## Searching films with (100) faces for a target electron affinity

For 12 films with (100) faces, an electron affinity of 3.9 eV is sought, within 0.2 eV. One candidate at a time is calculated, using PBE+D3(BJ) in CP2K. The crystal structures were relaxed beforehand with PBE. This is a different method. For each candidate, band gap has already been calculated. The results are given in the table.

```
candidate,crystal structure,film,band gap (eV)
Al2In3Sb3As2(100),Imm2,8.9 Å,0.738
SnSiO4(100),P2_1,4.6 Å,2.786
CsCSN(100),–,"8 Å, S at the surface",4.026
Cs2C2SN2O(100),–,"8 Å, O at the surface",4.145
CsLiTeO4(100),I-4,15.1 Å,2.623
Mg2ZnO3(100),C2/m,12.8 Å,2.404
Ga2O3(100),C2/m,18.2 Å,1.938
LaLuS3(100),P2_1/m,13.7 Å,2.153
Cs2TeC2SN2(100),–,"8 Å, Te at the surface",3.575
Ag2IBr(100),P4/nmm,4.3 Å,2.045
Na4AgCl5(100),Immm,6.0 Å,1.469
ZnSnN2(100),Pca2_1,8.9 Å,0.170
```

Earlier results are available for films with (100) faces. They show that those with a larger band gap mostly have a smaller electron affinity, and the candidates are chosen accordingly.

For Mg2ZnO3(100), taken first, an electron affinity of 2.9 eV is found. This is too low. So a crystal with a smaller band gap is taken next: Na4AgCl5(100), with 1.469 eV. It gives 3.5 eV. By a linear estimate, a band gap of about 0.846 eV is needed. The closest remaining candidate is Al2In3Sb3As2(100) (0.738 eV). The result is 4.0 eV. This crystal is accordingly the one looked for, and no further crystals are examined.